The candidates are 9 crystals that contain scandium, and the target is a band gap of 1.7 eV, within 0.1 eV. Calculations with r2SCAN in VASP treat them one at a time. Geometries come from a separate, earlier relaxation with PBEsol. The table gives the known mean atomic mass of every candidate.

```
candidate                  mean atomic mass (u)
ScGaO3 (P6_3/mmc)                          32.5
LaScAl2O6 (I-42m)                          33.4
ScAlBi2O6 (R3m)                            58.6
ScAl2BiO6 (R3)                             40.4
Sc2AlInN4 (R3m)                            36.0
ScRu (CsCl type)                           73.0
ScBiN2 (C2/m)                              70.5
LaScO3 (cubic perovskite)                  46.4
Sc2CF2 (P-3m1)                             28.0
```

For crystals that contain scandium, earlier results link a higher mean atomic mass with a smaller band gap in most cases, which indicates where to look next.

Calculation starts with ScBiN2, whose band gap comes out at 0.5 eV. With the result below the target, the search moves to a lower mean atomic mass and takes LaScO3 (46.4 u), which gives 3.3 eV. From a linear estimate, the target should correspond to a mean atomic mass of about 60.2 u. Next is ScAlBi2O6, whose mean atomic mass of 58.6 u is nearest to that, giving 3.1 eV. After three runs, the search stops short of its aim. The accumulated results and the guiding rule place the mean atomic mass of the wanted crystal between 58.6 u and 70.5 u. None of the remaining candidates lies in that interval, and the nearest value obtained was 0.5 eV, for ScBiN2.